The biaxial strain in the (11-20) plane that brings Mg4Ta2O9 (P-3c1) to the wanted mean nearest-neighbour distance

You want to know what biaxial strain in the (11-20) plane brings the mean nearest-neighbour distance of Mg4Ta2O9 (P-3c1) to 1.971 Å, give or take 0.001 Å. I find out with r2SCAN in VASP. Keep in mind that the setup allows -1.5, 0, +1.5 and +3 % and nothing else.

My first run is at −1.5 %. It gives 1.954 Å. The value so far is too low. Since stretching a crystal usually moves its atoms apart, I move to 0 %, which gives 1.966 Å. The value moves toward the target without reaching it, so I go on to +3 % and get 1.971 Å. That result is close enough to 1.971 Å, and the search ends after three runs.